Searching crystals that contain chlorine for a specified bulk modulus

Which of 13 crystals that contain chlorine has a bulk modulus of 36.7 GPa, within 1.0 GPa, is determined by calculating the bulk modulus of one candidate at a time with PBE+D3(BJ) in Quantum ESPRESSO 7.5.

The candidates and their volume per atom, known from earlier calculations, are as follows.

```
candidate          volume per atom (Å³)
Ca2H2BrCl (P4mm)                  17.50
InAgCl4 (C2/m)                    25.06
BaCl2 (CdI2 type)                 34.98
Sb2Te2ICl (P3m1)                  32.79
Mg2CdCl6 (P-31m)                  23.18
BaCl2 (fluorite)                  32.23
SrCl2 (fluorite)                  27.99
InSbI3Cl3 (P3)                    34.35
AlClO (Pmmn)                      15.03
MgCd2Cl6 (P-31m)                  24.15
Cd2I3Cl (R-3m)                    33.67
Au2BrCl (I-4m2)                   26.21
BiSbI3Cl3 (P3)                    36.01
```

Earlier results show that for crystals that contain chlorine the bulk modulus is mostly lower when the volume per atom is larger. The choice of candidates follows this trend.

BaCl2 (CdI2 type) is calculated first. Its bulk modulus is 14.2 GPa.

This is below the target, so a crystal with a smaller volume per atom is taken next: Mg2CdCl6, with a volume per atom of 23.18 Å³. It gives 21.4 GPa.

The result is too low. The next candidate therefore has a smaller volume per atom: AlClO, at 15.03 Å³, which gives 47.8 GPa.

Joining the two latest results by a straight line gives a volume per atom of roughly 18.46 Å³ for the target. Among those left, Ca2H2BrCl, with 17.50 Å³, lies nearest. Its result is 36.6 GPa.

With this result the target of 36.7 GPa is met within the tolerance, and the search among the crystals ends here.